The task is to find which of 12 crystals of space group P-6m2 has a minimum optical phonon frequency of 53.31 cm⁻¹, within 3.00 cm⁻¹. The minimum optical phonon frequency is calculated for one candidate at a time with PET-OMat-S in UPET. The table below lists the bulk modulus of each candidate, taken from earlier calculations.

| candidate | bulk modulus (GPa) |
|---|---|
| LaAlGa | 63 |
| CoCuRu2 | 212 |
| Na6SiTe | 16 |
| YGaIn2O6 | 141 |
| Ta2MoCN2 | 328 |
| Zr4ZnAlC2 | 108 |
| DyFeCo4 | 133 |
| Tl3BrCl2 | 17 |
| Ta2Nb3N5 | 329 |
| TiTa4N5 | 320 |
| Ta5MoN6 | 343 |
| VMoB4 | 279 |

Earlier results for crystals of space group P-6m2 show that those with a higher bulk modulus mostly have a higher minimum optical phonon frequency. This guides the choice of candidates.

Starting with Tl3BrCl2, the calculated minimum optical phonon frequency is 19.62 cm⁻¹. With the value too low, the next choice is YGaIn2O6, whose bulk modulus of 141 GPa is higher. The calculation gives 68.59 cm⁻¹. From the last two results, a linear estimate locates the target at a bulk modulus of about 102 GPa. Zr4ZnAlC2, at 108 GPa, is the closest candidate left and gives 52.90 cm⁻¹. The result agrees with the target of 53.31 cm⁻¹ within the tolerance, and this crystal is therefore the one that was sought.